We want to find the share of S replaced by Se at which ZrHf3S8 (single layer) has a lattice parameter b of 13.0892 Å, to within 0.0200 Å, using r2SCAN calculations in VASP 6.6.1. Calculations are available only at the following settings: 0, 12.5, 62.5, 75 and 100 %.

The first run, at 0 %, gives 12.6485 Å.

The opening run was placed at the edge of the range of settings. Its result fell short of the target, which leaves only the settings on one side to explore. Moving to 12.5 % gives 12.6983 Å.

That moved in the right direction without reaching the target. A run further on, at 62.5 %, gives 12.9057 Å.

We are closer but not there yet, so the next run goes further, to 75 %. It yields 12.9580 Å.

Continuing in the same direction to 100 % gives 13.0816 Å, as the previous step had not gone far enough.

That is close enough to the target of 13.0892 Å, and the search stops.

Each run mentioned above appears in the table that follows, listed in the sequence in which it was made.

```
share replaced (%)    b (Å)
0                   12.6485
12.5                12.6983
62.5                12.9057
75                  12.9580
100                 13.0816
```